The aim is to locate the thickness of a film with (001) faces for which VPt2 (Immm) has a density of states near the Fermi level of 0.981 states/eV per atom, accurate to 0.030 states/eV per atom, and VASP calculations at the r2SCAN+rVV10 level serve this purpose. The crystal structures used here had previously been relaxed with PBE. Because runs can be performed only at 4.2, 8.4, 12.6 and 16.9 Å, the discussion that follows is confined to these settings.

At 4.2 Å, the initial calculation yields 1.656 states/eV per atom. A value that is too high at the very end of the range leaves only the settings on one side to be tried, and the search accordingly moved to 8.4 Å, where the result was 1.237 states/eV per atom. The last step went in the right direction but not far enough, so the next run is made further on, at 16.9 Å, giving 0.996 states/eV per atom. Since this meets the target of 0.981 states/eV per atom within the tolerance, the search ended here, having required three runs in all.